The target for ZnSnO2 (P4mm) is a change in volume per atom of -6.3 %, within 0.3 %. The setting to find is the pressure, and PBE+D3(BJ) calculations in GPAW are used for it. Only a fixed set of settings can be run here: 0.5, 1, 1.5 and 2 GPa.

At 1 GPa, the result is -4.1 %. The value is above the target. To see which way the setting acts, we try 1.5 GPa and get -5.7 %.

The direction is right but the step was too short. Going further, to 2 GPa, gives -7.1 %. No setting meets the target. 1.5 GPa and 2 GPa are neighbours, and -6.3 % lies between their results, but neither is within the tolerance. The closest is 1.5 GPa, at -5.7 %. A straight line between the two reaches -6.3 % at about 1.71 GPa.